Which of these 12 films that contain sulfur has a work function of 2.838 eV, within 0.100 eV? The work function is calculated with r2SCAN in the unnamed plane-wave code, one candidate at a time.

The table below lists the mean nearest-neighbour distance of each candidate, as found in earlier calculations.

\begin{tabular}{lrrr}
\hline
candidate & crystal structure & film & mean nearest-neighbour distance (Å) \\
\hline
KBiS2(10-10) & R-3m & 6.0 Å & 2.715 \\
Ti2CS(11-20) & P6\_3/mmc & 7.9 Å & 2.163 \\
CeS(110) & rock salt & 16.1 Å & 2.813 \\
Ti3Ir3S2O10(100) & – & 10 Å, S at the surface & 1.990 \\
V5S4(101) & I4/m & 11.8 Å & 2.317 \\
LuYS2(001) & – & 11 Å, Y at the surface & 2.685 \\
Co3Pd2PtSO5(100) & – & 13 Å, S at the surface & 1.926 \\
LuZrS2(001) & – & 11 Å, Zr at the surface & 2.641 \\
NbS(11-20) & NiAs type & 9.8 Å & 2.456 \\
CoMo2S4(100) & C2/m & 11.3 Å & 2.273 \\
Sc6As2S(010) & C2/m & 3.7 Å & 2.610 \\
MgHgS2(110) & P4/mmm & 8.1 Å & 2.629 \\
\hline
\end{tabular}

In earlier results for films that contain sulfur, the ones with a larger mean nearest-neighbour distance have mostly had a smaller work function. We use this to pick the next candidate.

1. Starting with CeS(110), we get 2.357 eV.
2. Since that is too low, we pick LuYS2(001), whose mean nearest-neighbour distance is smaller at 2.685 Å. Its result is 2.453 eV.
3. Drawing a straight line through the last two points, the target should sit near a mean nearest-neighbour distance of 2.172 Å. Ti2CS(11-20) is nearest among those left, with 2.163 Å, and comes out at 3.813 eV.
4. The last two results, joined by a straight line, point to a mean nearest-neighbour distance near 2.537 Å. Of the remaining crystals, Sc6As2S(010) fits best (2.610 Å). Its result is 2.826 eV.

That fits, so the search stops with this crystal.